# Finding the strain along [1-100] under uniaxial stress that gives CdSnP2 (R3m) the wanted mean nearest-neighbour distance

At which strain along [1-100] under uniaxial stress does the mean nearest-neighbour distance of CdSnP2 (R3m) reach 2.500 Å, within 0.001 Å? I ran PET-MAD-S 1.6 calculations in UPET 0.3.1 to find out. The runs are limited to the following settings: -2.4, -1.6, -0.8 and 0 %.

Run 1 at 0 % comes out at 2.506 Å. The value so far is too high. Since stretching a crystal usually moves its atoms apart, the next run goes to -0.8 %, which gives 2.503 Å. A linear estimate gives about -1.60 %. The closest available setting is -1.6 %, with 2.500 Å. That is within the tolerance, so the search stops here.